Using PBEsol in VASP 6.6.1, I searched for the biaxial strain in the (001) plane at which CoNiW8Si2 (P422) has a volume per atom of 13.37 Å³, within 0.03 Å³. As for the grid, it covers -4.5, -3, -1.5 and 0 % and nothing in between, since no other settings could be run.

Starting at 0 %, the result is 14.05 Å³.

Given that stretching a crystal usually gives it more volume and that the result is too high, -3 % is next. That run returned 13.57 Å³.

Drawing a straight line through the last two points puts the target near -4.3 %. At -4.5 %, the closest setting available, the result is 13.36 Å³.

That is within tolerance of the target, so the search stops here.